We searched 11 crystals that contain ytterbium for one with a maximum zone-centre phonon frequency without LO shift of 379.28 cm⁻¹, to within 9.00 cm⁻¹. Candidates were calculated one after the other with PBE in VASP 6.6.1.

Earlier calculations give the volume per atom of every candidate. These values are collected in the table below.

```json
[
  {"candidate": "NaYbSe2 (R-3m)", "volume per atom (Å³)": 25.193},
  {"candidate": "YbScSi2 (Amm2)", "volume per atom (Å³)": 20.500},
  {"candidate": "BaYbPBr (R3m)", "volume per atom (Å³)": 32.144},
  {"candidate": "YbZrSi2 (Amm2)", "volume per atom (Å³)": 19.895},
  {"candidate": "Yb2SO (P4/mmm)", "volume per atom (Å³)": 18.455},
  {"candidate": "YbNi2SiGe (I4mm)", "volume per atom (Å³)": 15.778},
  {"candidate": "YbSe (rock salt)", "volume per atom (Å³)": 25.727},
  {"candidate": "YbMg2BiSb (P3m1)", "volume per atom (Å³)": 29.342},
  {"candidate": "NaYbS2 (R-3m)", "volume per atom (Å³)": 22.111},
  {"candidate": "YbMg2Bi2 (P-3m1)", "volume per atom (Å³)": 30.135},
  {"candidate": "NaYbTe2 (R-3m)", "volume per atom (Å³)": 31.257}
]
```

The choice is guided by earlier results for crystals that contain ytterbium: those with a larger volume per atom mostly have a lower maximum zone-centre phonon frequency without LO shift. A first calculation for YbMg2Bi2 gives 217.40 cm⁻¹. Too low a value calls for a smaller volume per atom. The next candidate is YbZrSi2, at 19.895 Å³, and it gives 375.69 cm⁻¹. This crystal is the one we were looking for, and the search ends here.